Here we're looking for the biaxial strain in the (100) plane that gives Y2ScInN4 (C2/m) a volume per atom of 13.274 Å³, within 0.030 Å³. The calculations are done with PBE in Quantum ESPRESSO. Keep in mind that the choices are -1, 0, +1 and +2 %. We can't do a run at any other setting.

First try: 0 %, which gives 13.486 Å³. The value so far is too high, and we know that stretching a crystal usually gives it more volume. That points us to -1 %, which gives 13.285 Å³. This result meets the target within the tolerance, and with two runs made, we're finished.